Problem: find the pressure at which the volume per atom of Cu2O (Pn-3m) reaches 12.5 Å³ within 0.1 Å³. The volume per atom is calculated with rigid-ion Morse in LAMMPS 22 Jul 2025. The set of permitted settings is restricted to 0, 5, 10, 15 and 20 GPa.

At 0 GPa the calculation yields 13.0 Å³. The current result is too high, and pressure lowers the volume per atom. The search therefore moves to 10 GPa. Result: 12.1 Å³.

A straight line through the two most recent runs puts the target at roughly 5.6 GPa. The next run uses 5 GPa, the closest possible setting, and yields 12.5 Å³. With this result the target of 12.5 Å³ is reached within the tolerance, and the search stops.